A longitudinal speed of sound of 4.398 km/s, to within 0.100 km/s, is sought among 13 crystals of space group Pm-3n. Each candidate in turn is calculated with PET-OMAD-S in UPET.

For each candidate, the mean nearest-neighbour distance is already known from previous calculations and is tabulated below.

\begin{tabular}{lr}
\hline
candidate & mean nearest-neighbour distance (Å) \\
\hline
Nb3Au & 2.664 \\
Zr3Au & 2.803 \\
GaMo3 & 2.528 \\
Zr3Hg & 2.839 \\
Nb3Pt & 2.642 \\
Mo3Si & 2.502 \\
Ti3Pt & 2.563 \\
W3Si & 2.523 \\
GaRe3 & 2.503 \\
Nb3Al & 2.649 \\
Cr3Si & 2.299 \\
Ta3Al & 2.650 \\
AlW3 & 2.551 \\
\hline
\end{tabular}

In earlier results for crystals of space group Pm-3n, a lower longitudinal speed of sound was mostly found where the mean nearest-neighbour distance was larger. This relation, limited to crystals of space group Pm-3n, is used to select candidates. For Ti3Pt, the first candidate, the longitudinal speed of sound comes out at 5.242 km/s. The result is above the target, which points to a crystal with a larger mean nearest-neighbour distance. Nb3Au, whose mean nearest-neighbour distance is 2.664 Å, gives 4.699 km/s. The value is too high. A crystal with a larger mean nearest-neighbour distance is taken next, Zr3Au (2.803 Å), and gives 4.533 km/s. Too high, so the search moves to a larger mean nearest-neighbour distance. Zr3Hg, at 2.839 Å, yields 4.399 km/s. The crystal sought has therefore been found, after four runs.